# Finding the pressure that sets the maximum atomic spin moment of BiFeO3 (R3c)

For BiFeO3 (R3c) we seek the pressure that brings its maximum atomic spin moment to 3.641 μB, allowing a tolerance of 0.006 μB. The calculations are run with PBEsol in SIESTA. All geometries were taken from earlier relaxations with PBE. It should be borne in mind that the computations are limited to 0, 2.5, 5, 7.5 and 10 GPa.

Starting at 10 GPa, the result is 3.588 μB. With the first run made at a limit of the range and its value too low, settings on only one side are left for consideration. 5 GPa is selected next. The result is 3.645 μB. The run at 5 GPa, giving 3.645 μB, satisfies the condition, and the search ends after two runs.